The density of states near the Fermi level should be 1.364 states/eV per atom, within 0.030 states/eV per atom. Candidates: 15 films that contain cobalt, calculated in turn with PBE in SIESTA. From earlier calculations, the mean nearest-neighbour distance of each candidate is known:

<table>
<tr><th>candidate</th><th>crystal structure</th><th>film</th><th>mean nearest-neighbour distance (Å)</th></tr>
<tr><td>CoTe2(110)</td><td>Pa-3</td><td>4.4 Å</td><td>2.4819</td></tr>
<tr><td>CoNi2Si3(001)</td><td>–</td><td>8 Å, Co at the surface</td><td>2.2751</td></tr>
<tr><td>ZrCo2Si2(100)</td><td>I4/mmm</td><td>3.7 Å</td><td>2.3341</td></tr>
<tr><td>HfCoNiSi2(100)</td><td>I-4m2</td><td>5.5 Å</td><td>2.3419</td></tr>
<tr><td>AlCo(110)</td><td>CsCl type</td><td>10.0 Å</td><td>2.4469</td></tr>
<tr><td>CoNiSi2Ge2(11-20)</td><td>R3m</td><td>5.8 Å</td><td>2.3746</td></tr>
<tr><td>LaCo2B2(100)</td><td>I4/mmm</td><td>7.1 Å</td><td>2.1333</td></tr>
<tr><td>CoNi2CuRu(001)</td><td>–</td><td>12 Å, Ru at the surface</td><td>2.4544</td></tr>
<tr><td>AlCo2Ni(100)</td><td>I4/mmm</td><td>3.6 Å</td><td>2.3933</td></tr>
<tr><td>Fe2CoNi(110)</td><td>P4/mmm</td><td>4.1 Å</td><td>2.3724</td></tr>
<tr><td>CoNiSiGe(001)</td><td>P2_1</td><td>9.2 Å</td><td>2.3466</td></tr>
<tr><td>Cr3Co5W2(110)</td><td>–</td><td>9 Å, W at the surface</td><td>2.4594</td></tr>
<tr><td>AlCo3Pt2(110)</td><td>–</td><td>11 Å, Al at the surface</td><td>2.5949</td></tr>
<tr><td>CoNi2CuPt(001)</td><td>–</td><td>12 Å, Pt at the surface</td><td>2.4545</td></tr>
<tr><td>Co3Pt2Si(110)</td><td>–</td><td>11 Å, Si at the surface</td><td>2.5454</td></tr>
</table>

Earlier results for films that contain cobalt show that those with a larger mean nearest-neighbour distance mostly have a higher density of states near the Fermi level. This guides the choice of the next candidate. Run 1, AlCo3Pt2(110): 1.475 states/eV per atom. To bring the value down, Co3Pt2Si(110) is chosen for its smaller mean nearest-neighbour distance (2.5454 Å). Result: 1.352 states/eV per atom. This crystal is the one that was looked for, and the search ends.